This search finds the biaxial strain in the (0001) plane for which the strain normal to the plane of Ti2AlC (P6_3/mmc) equals 0.630 % within 0.090 %. Calculations: PBEsol, VASP. The search is limited to -2, -1, +1 and +2 %. Runs at other settings are not possible.

The first run, at +2 %, gives -0.889 %. The value so far is too low. Since a crystal that is stretched in a plane usually gets thinner across it, the next setting is +1 %. It gives -0.448 %. A linear estimate from the last two runs points to about -1.4 %. We run the nearest setting, -1 %, and get 0.457 %. The change was in the right direction but too small. A run further on, at -2 %, gives 0.929 %. No setting meets the target. -2 % and -1 % are neighbours, and the target of 0.630 % lies between their results. Neither is within the tolerance. The closest is -1 %, with 0.457 %. A straight line between the two reaches 0.630 % at about -1.4 %.